For Al4P2TeSe (Fmm2), the pressure that brings the lattice parameter c to 10.77 Å within 0.04 Å was sought through calculations with PBEsol in VASP. No settings other than 0, 1.5, 3 and 6 GPa can be used in the calculations.

At 0 GPa, the first calculation yielded 11.22 Å. Because pressure usually shortens the lattice parameters, a value that is too high indicates on which side the next setting should lie. Accordingly, 1.5 GPa was tried, with a result of 10.97 Å. By a linear estimate, the target is reached at about 2.7 GPa. The run at the nearest setting, 3 GPa, yielded 10.76 Å. The value agrees with the target of 10.77 Å within the tolerance, and the search was therefore stopped after three runs.

All runs are summarized below in chronological order.

```
pressure (GPa)  c (Å)
0               11.22
1.5             10.97
3               10.76
```